### Selecting a crystal by volume per atom from crystals of space group P2_1/m

Which of 8 crystals of space group P2_1/m has a volume per atom of 20.8 Å³, within 0.3 Å³? We calculate the volume per atom for one candidate at a time with rev-vdW-DF2 in VASP 6.6.1. We already know the mean atomic mass of each candidate. The values follow.

| candidate | mean atomic mass (u) |
|---|---|
| TiPtSe4 | 93.14 |
| TiMoTeSe3 | 84.72 |
| Sn2TeSe | 111.00 |
| Pb2TeSe | 155.24 |
| CrMoO6 | 30.49 |
| Ge2TeSe | 87.96 |
| MoSe2 | 84.63 |
| P4S5 | 31.58 |

The search draws on earlier results for crystals of space group P2_1/m, which show that a higher mean atomic mass mostly comes with a larger volume per atom. The first candidate is TiMoTeSe3, with a volume per atom of 22.1 Å³. Since the value is too high, the next choice is MoSe2, with a lower mean atomic mass of 84.63 u. The calculation returns 21.0 Å³. With this result, the crystal matches the target, and the search finishes.